This section shows how the thickness of a film with (110) faces needed for an ionisation energy of 5.248 eV in GaAs (zinc blende) can be found by calculation. We accept a deviation of 0.004 eV and use HSE06@PBE in GPAW. These calculations start from crystal structures that had been relaxed with r2SCAN. Only the settings 6.1, 10.2, 14.3 and 18.4 Å are available for the calculations.

To begin with, we try 10.2 Å, and the result is 5.283 eV. The value is above the target, but one run alone does not show which way to move. A second run at 18.4 Å yields 5.247 eV. With 5.247 eV at 18.4 Å, the target has been met. We needed two runs altogether.